## Searching crystals of space group Cmmm for a target formation energy

We searched 9 crystals of space group Cmmm for a formation energy of -1.4731 eV/atom (tolerance 0.0700 eV/atom), calculating one candidate after another with MACE-MPA-0 in MACE. The mean nearest-neighbour distance of each candidate is already known from earlier calculations:

| candidate | mean nearest-neighbour distance (Å) |
|---|---|
| SrCu2O3 | 2.03 |
| VCoS4 | 2.23 |
| Mg5HgO6 | 2.12 |
| TiRuPb4O8 | 2.14 |
| Co3Ni2Pd5 | 2.64 |
| Fe9AuSn2 | 2.67 |
| VSnS4 | 2.39 |
| TaNbW4 | 2.75 |
| ScNi2Pt3 | 2.59 |

The choice is guided by earlier results for crystals of space group Cmmm: in these, a larger mean nearest-neighbour distance usually comes with a higher formation energy. The first candidate is ScNi2Pt3, with a formation energy of -0.5083 eV/atom. The result is above the target, so we moved to VCoS4, whose mean nearest-neighbour distance is smaller at 2.23 Å. It gives -0.4424 eV/atom. VCoS4 does not follow the rule of thumb: its result lies further from the target, so the mean nearest-neighbour distance alone is not enough. We continued. With the result too high, SrCu2O3 is chosen for its smaller mean nearest-neighbour distance of 2.03 Å. It yields -1.4615 eV/atom. SrCu2O3 gives -1.4615 eV/atom, close enough to -1.4731 eV/atom.